In this example we wanted to know at which strain along [0001] under uniaxial stress the volume per atom of CsSbP2O8 (P-3) reached 16.47 Å³, within 0.02 Å³. We answered this with MACE-MPA-0 calculations in MACE. We could only run calculations at -1.6, -0.8, 0, +0.8 and +1.6 %, so we limited the search to these settings.

As a starting point we chose 0 %. The result was 16.28 Å³.

At this point the value was too low. We knew that stretching a crystal usually gives it more volume, so we chose +0.8 % as the next setting, on the side that this pointed to. It gave 16.37 Å³.

We drew a straight line through the last two results. It crossed the target at about +1.69 %, so we ran the nearest available setting, +1.6 %, and got 16.46 Å³.

That was close enough, and the search ended here.